Calculations with PBEsol, carried out in VASP 6.6.1, are used to find the biaxial strain in the (100) plane at which K4AgAuBi2 (C2/m) has a density of 5.34 g/cm³, to within 0.01 g/cm³. At settings other than -1, -0.5, 0, +0.5 and +1 %, no runs could be done.

Starting at 0 %, one obtains 5.30 g/cm³. It is known that stretching a crystal usually lowers its density. With the current value too low, the search therefore moves to −0.5 %, where the result is 5.33 g/cm³. Since this value satisfies the tolerance, the search terminates after two runs.